Our question: at what pressure does the mean nearest-neighbour distance of V2O5 (I4/mmm) reach 1.772 Å, within 0.002 Å? We answer it with PBE calculations in VASP. The available settings are 0, 2.5, 5 and 10 GPa. No values in between can be computed here.

We start at 0 GPa. The result is 1.792 Å.

So far the value is too high. Since pressure usually brings the atoms closer together, the search moves to 2.5 GPa. That run gives 1.781 Å.

A linear estimate gives about 4.5 GPa. We pick 5 GPa, the closest available setting. The run gives 1.772 Å.

That does it. The setting 5 GPa gives 1.772 Å, which meets the target of 1.772 Å, after three runs.